Using VASP with PBEsol, we calculate the ionisation energy of 10 films that contain gallium one at a time until one comes within 0.08 eV of 6.55 eV. From earlier calculations, we have the following values of mean nearest-neighbour distance for the candidates.

| candidate | crystal structure | film | mean nearest-neighbour distance (Å) |
|---|---|---|---|
| ScAlGa2O6(100) | – | 12 Å, Sc at the surface | 1.8552 |
| Li3AlGa2O6(010) | C2/m | 13.0 Å | 1.9494 |
| Al2Ga3Sb5(100) | Imm2 | 8.7 Å | 2.6469 |
| Ga3In2As3P2(010) | Imm2 | 4.1 Å | 2.3989 |
| Ga3In2Sb5(100) | Imm2 | 6.7 Å | 2.6840 |
| Ga2PN(100) | Pmn2_1 | 5.2 Å | 1.9967 |
| Sc2GaN3(10-10) | P-3m1 | 8.1 Å | 2.0181 |
| Al3Ga2SbAs4(11-20) | R3m | 6.1 Å | 2.4703 |
| Al2Ga2SiO8(001) | C2/m | 14.9 Å | 1.8003 |
| AlGaInAs3(100) | Imm2 | 10.3 Å | 2.4795 |

Earlier results for films that contain gallium show that those with a larger mean nearest-neighbour distance mostly have a lower ionisation energy, which helps guide the choice here.

Our first calculation, for Ga3In2As3P2(010), yields 4.98 eV. The last result is too low, which points to a crystal with a smaller mean nearest-neighbour distance. For Al2Ga2SiO8(001), with 1.8003 Å, we get 6.68 eV. From a linear estimate based on the last two results, the target lies at a mean nearest-neighbour distance of about 1.8461 Å. Among those left, ScAlGa2O6(100) is nearest (1.8552 Å) and gives 6.55 eV. This is the crystal we were looking for, so the search stops here.